Finding the right pressure for the lattice parameter c of ZnCdW2O8 (P2)

The question was at which pressure the lattice parameter c of ZnCdW2O8 (P2) reaches 4.8614 Å, to within 0.0070 Å. I've tried to answer it with PBEsol calculations in SIESTA 5.4.2. The calculations can only be run at 0, 5, 10 and 20 GPa.

Starting at 0 GPa, I obtained 4.9973 Å. So far the value had come out too high. As pressure usually shortens the lattice parameters, the sensible next step was 5 GPa, and that run gave 4.9610 Å. Going by a straight line through the two most recent runs, the target should lie near 18.7 GPa. I used the nearest available setting, 20 GPa, which gave 4.8654 Å. That falls within the tolerance, so no further runs were needed.